This entry searches 9 crystals that contain oxygen for a transverse speed of sound of 5.122 km/s within 0.100 km/s, calculating one candidate at a time by LDA in SIESTA 5.4.2. The table below gives the known mean atomic mass of all candidates.

```
candidate,structure,mean atomic mass (u)
Mg3ZnO4,Cmmm,25
ZnAl4CdO8,F-43m,30
Ba2ZrSnO6,P4/mmm,58
CO,rock salt,14
IrRuO4,Cmmm,60
NbPbO3,cubic perovskite,70
RuO2,Pa-3,44
LiTaO3,R3c,47
ZrO2,I4_1/amd,41
```

Earlier results for crystals that contain oxygen show that those with a higher mean atomic mass mostly have a lower transverse speed of sound, and I use this to guide the choice.

The first candidate is NbPbO3, and its transverse speed of sound comes out as 2.228 km/s. Too low. I therefore pick Mg3ZnO4, whose mean atomic mass is lower at 25 u, and obtain 5.142 km/s. With this result the crystal matches the target, and I stop.